# Biaxial strain in the (001) plane needed for a chosen mean nearest-neighbour distance in Pd (fcc)

The mean nearest-neighbour distance of Pd (fcc) should come to 2.74 Å, give or take 0.01 Å. We vary the biaxial strain in the (001) plane and compute the mean nearest-neighbour distance with MACE-MPA-0 in MACE. The search is limited to -3, -2, -1 and 0 %. Runs at other settings are not possible.

We start at 0 %. The result is 2.80 Å. Because stretching a crystal usually moves its atoms apart, a result that is too high calls for a move toward −2 %. That run gives 2.74 Å. The value is close enough. The search ends after two runs.